This memo sets out a search among 12 films that contain titanium for a density of states near the Fermi level of 0.797 states/eV per atom within 0.030 states/eV per atom, calculating one candidate at a time with PBEsol in Quantum ESPRESSO.

Values of mean nearest-neighbour distance from earlier calculations are available for all candidates and are given here.

| candidate | crystal structure | film | mean nearest-neighbour distance (Å) |
|---|---|---|---|
| TiNbAlC(10-10) | P-3m1 | 13.3 Å | 2.28 |
| HfTiN2(10-10) | P-3m1 | 6.2 Å | 2.02 |
| TiNbCu2(110) | P4mm | 4.4 Å | 2.53 |
| Hf2TiN3(001) | Immm | 4.7 Å | 2.14 |
| TiVO4(010) | Cmmm | 13.0 Å | 1.86 |
| TiOs(110) | CsCl type | 6.5 Å | 2.61 |
| Ti2Pd(100) | I4/mmm | 7.7 Å | 2.67 |
| TiNiSi2(100) | Pmmn | 3.8 Å | 2.33 |
| HfTi2V2N5(001) | Immm | 22.4 Å | 2.05 |
| Ti2NiPtSi2(010) | P2_1/m | 3.7 Å | 2.39 |
| TiWSi2(100) | Imm2 | 7.7 Å | 2.51 |
| Ti3CN2(001) | Immm | 4.5 Å | 2.07 |

Past results for films that contain titanium suggest that a larger mean nearest-neighbour distance mostly means a higher density of states near the Fermi level, and this is used to guide the search. First candidate: Ti2Pd(100), giving a density of states near the Fermi level of 1.277 states/eV per atom. Being too high, this points towards a smaller mean nearest-neighbour distance. The candidate TiNiSi2(100), with a mean nearest-neighbour distance of 2.33 Å, gives 0.746 states/eV per atom. The straight line through the two latest results meets the target at a mean nearest-neighbour distance of about 2.36 Å. Among the remaining crystals Ti2NiPtSi2(010), with 2.39 Å, is closest, and its result is 0.779 states/eV per atom. The result lies within tolerance of the target of 0.797 states/eV per atom, so the search closes with this crystal.